At what share of Ga replaced by Al does the band gap of GaAs (zinc blende) reach 1.008 eV, to within 0.020 eV? We answer this with calculations using PBEsol in VASP. The runs are restricted to 0, 25, 50, 75 and 100 %, and no other settings can be used.

We start at 25 %, which gives 0.747 eV. This lies below the target, and one point alone does not tell us which way to move. At 75 % we obtain 1.051 eV.

Between 25 % and 75 % lies the target, so we run at 50 % and get 1.003 eV. The target of 1.008 eV is met within the tolerance, and the search ends here. An interpolation between the runs suggests that the value would be exactly 1.008 eV at roughly 52.6 %.